Among 10 crystals of space group Cm that contain selenium, we searched for one with a formation energy of −0.54 eV/atom to within 0.01 eV/atom. Each candidate was calculated in turn with r2SCAN+D3(BJ) as implemented in GPAW.

The table below lists the volume per atom of each candidate, taken from earlier calculations.

```
candidate   volume per atom (Å³)
ReMoSe4                   20.242
In5BiSe9                  26.159
Ga4Se3S                   23.808
Ga2TeSe                   27.440
W2Se3S                    19.934
Ga4TeSe3                  26.044
GeSnBi4Se8                27.980
Ga2In2SeS3                24.661
HfWSe4                    22.343
Ga3InSe4                  25.770
```

The search is guided by a trend seen in earlier results for crystals of space group Cm that contain selenium. In these, a larger volume per atom is mostly accompanied by a higher formation energy.

We started with Ga2In2SeS3, which gave −0.75 eV/atom. The last result fell short of the target. We therefore moved to a larger volume per atom and calculated GeSnBi4Se8 (27.980 Å³), obtaining −0.38 eV/atom. A straight line through the last two results puts the target at a volume per atom of about 26.545 Å³. Of the remaining candidates, In5BiSe9 comes nearest, at 26.159 Å³, and it gave −0.64 eV/atom. A linear estimate from the last two results places the target near a volume per atom of 26.859 Å³. The closest remaining candidate is Ga2TeSe (27.440 Å³), which gave −0.54 eV/atom. It is therefore the crystal that was looked for. The search required four runs.